## Matching a target Young's modulus within a set of crystals of space group Pnnm

Out of 10 crystals of space group Pnnm, which one has a Young's modulus of 256 GPa, to within 10 GPa? I calculated the candidates one by one with PET-MAD-S 1.6 in UPET 0.3.1.

The mean nearest-neighbour distance values below come from earlier calculations, one for each candidate.

| candidate | mean nearest-neighbour distance (Å) |
|---|---|
| OsSe2 | 2.46 |
| TaMoN2 | 2.21 |
| FeS2 | 2.20 |
| HfMoN2 | 2.23 |
| FeSe2 | 2.37 |
| RuSe2 | 2.46 |
| RuBi2 | 2.72 |
| CuIrGe2 | 2.52 |
| FeTe2 | 2.55 |
| Mg3Al2S6 | 2.31 |

In crystals of space group Pnnm, the mean nearest-neighbour distance and Young's modulus have tended to move in opposite directions in earlier results: a larger mean nearest-neighbour distance mostly means a lower Young's modulus. That guides the search.

The first candidate, TaMoN2, gives 435 GPa. This is too high. Going to a larger mean nearest-neighbour distance leads to OsSe2, at 2.46 Å, which gives 263 GPa. So this is the one, and the search ends after two runs.